This memo reports a search among 10 crystals of space group Pm-3m that contain nitrogen for one with a Debye temperature of 799.98 K, to within 20.00 K. Candidates are calculated one after another with SevenNet-0 using SevenNet 0.13.0. The mean atomic mass of every candidate is already known and is listed below.

| candidate | mean atomic mass (u) |
|---|---|
| Zr3HfN4 | 63.5 |
| ScAl3N4 | 22.7 |
| Sc3AlN4 | 27.2 |
| Hf4C3N | 95.5 |
| Mg3CdN | 39.9 |
| V3CdN | 55.8 |
| TiGa3N4 | 39.1 |
| Sc3TiN4 | 29.8 |
| Ga3AlN4 | 36.5 |
| Hf4CN3 | 96.0 |

Among crystals of space group Pm-3m that contain nitrogen, a higher mean atomic mass has mostly gone with a lower Debye temperature in earlier results, and the search uses this as a guide.

1. A first calculation for V3CdN returns 419.06 K.
2. Too low. Moving to a lower mean atomic mass, the next candidate is ScAl3N4 (22.7 u), which gives 1010.42 K.
3. From the last two results, a linear estimate calls for a mean atomic mass of roughly 34.5 u. Next is Ga3AlN4, with 36.5 u, returning 644.57 K.
4. A straight line through the last two results puts the target at a mean atomic mass of about 30.6 u. Of the remaining candidates, Sc3TiN4 comes nearest (29.8 u), and it gives 704.99 K.
5. Next, Sc3AlN4, picked for its lower mean atomic mass of 27.2 u because the last value was too low. It returns 807.64 K.

That matches the target of 799.98 K, and the search ends after five runs.